Aim of this series: the biaxial strain in the (0001) plane giving TaCr5N6 (P-6m2) a density of 8.06 g/cm³ within 0.04 g/cm³, found from runs with PBE in VASP 6.6.1. Runs were possible only at -3, -1.5, 0, +1.5 and +3 %.

Run 1 was made at +1.5 % and gave 8.22 g/cm³.

Result too high. Because stretching a crystal usually lowers its density, the search moved to +3 %, which returned 8.03 g/cm³.

That met the target within the tolerance. The search was closed after two runs.

For exactly 8.06 g/cm³, interpolation between the runs gave a setting of about +2.76 %.